The question is which of these 11 point defects in crystals that contain yttrium has a substitution energy of 3.651 eV, within 0.200 eV. The substitution energy is calculated with HSE06 in the unnamed code, one candidate at a time. The table lists the change in volume per atom for each candidate, as obtained in earlier calculations.

```
candidate	crystal structure	defect	change in volume (%)
Y2O3	C2/m	Lu-doped, cell of 30 atoms	-0.4
Y5Si3	P6_3/mcm	Pb-doped, cell of 32 atoms	1.5
Y2CS	R-3m	Si-doped, cell of 28 atoms	3.6
Y2CN2O2	P6_3/mmc	Si-doped, cell of 42 atoms	1.8
BaYAgTe3	Cmcm	Sr-doped, cell of 36 atoms	-0.8
YP5	P2_1/m	Sr-doped, cell of 36 atoms	1.5
Y3SnC	Pm-3m	S-doped, cell of 35 atoms	2.1
YCuO2	R-3m	P-doped, cell of 52 atoms	1.9
YB6	Pm-3m	Al-doped, cell of 28 atoms	6.8
YGaO3	P6_3cm	Se-doped, cell of 30 atoms	5.4
YB4	P4/mbm	La-doped, cell of 40 atoms	1.3
```

For point defects in crystals that contain yttrium, earlier results link a larger change in volume per atom to a higher substitution energy in most cases. This is used to pick the next candidate.

First up is Si-doped Y2CS. Its substitution energy comes out at 0.689 eV. Since the value falls short, a candidate with a larger change in volume per atom comes next. That is Al-doped YB6 (6.8 %), which gives 3.652 eV. This is close enough to 3.651 eV, and the search ends here after two runs.